ScFeRh (Imma): setting the volume per atom by means of the biaxial strain in the (001) plane

Which biaxial strain in the (001) plane brings the volume per atom of ScFeRh (Imma) to 15.24 Å³, within 0.04 Å³, was established by successive PBE calculations with VASP 6.6.1. Only the settings -3, -1.5, 0, +1.5 and +3 % can be examined, as the runs are restricted to these values.

A first run at 0 % produces 15.47 Å³. It is known that stretching a crystal usually gives it more volume. As the result so far was too high, the search continued with -1.5 %, yielding 15.25 Å³. This meets the target: at -1.5 % the value is 15.25 Å³, reached after two runs.